For Ba2ZrTiO6 (Pmm2), we search for the pressure that brings the lattice parameter b to 8.066 Å. A result within 0.004 Å counts as a match. The method is PET-OMat-S+D3(BJ), and the program is UPET. The runs are limited to 0, 2, 4 and 6 GPa.

We begin with a run at 0 GPa. It gives 8.150 Å. The result was too high, so the setting had to change. From physics, pressure usually shortens the lattice parameters. This points to 2 GPa, which gave 8.121 Å. Fitting a straight line to the last two runs, we expect the target at about 5.8 GPa. We run at 6 GPa, as close as we can get. The result is 8.066 Å. This is within the tolerance, and the search is finished.